## Locating the wanted formation energy among crystals of space group C2

The search covers 12 crystals of space group C2 and looks for a formation energy of −0.4539 eV/atom within 0.1000 eV/atom. Each candidate is calculated in turn with PBEsol in VASP.

Earlier calculations give the mean nearest-neighbour distance of each candidate:

| candidate | mean nearest-neighbour distance (Å) |
|---|---|
| ZnAlInTe2S2 | 2.4171 |
| Te8Se | 2.8314 |
| Ga2In4As5N | 2.3687 |
| Li2Ga2SeS3 | 2.3276 |
| Mg2ZnCdO4 | 2.1061 |
| K2Hg3Sn2S8 | 2.4962 |
| Sn4TeSeS6 | 2.4548 |
| MgBe3Ge4P8 | 2.2215 |
| AlIn4Sb2As3 | 2.5955 |
| In2Au2Te3O3 | 2.3109 |
| LaYNb2O8 | 1.9633 |
| ScAlSi2O7 | 1.6980 |

Within crystals of space group C2, candidates with a larger mean nearest-neighbour distance have mostly shown a higher formation energy in earlier results, which directs the selection.

1. Mg2ZnCdO4 comes first and gives −1.9800 eV/atom.
2. Too low. A candidate with a larger mean nearest-neighbour distance is next, K2Hg3Sn2S8 (2.4962 Å), which gives −0.5428 eV/atom.

This crystal is the one sought, and the search ends.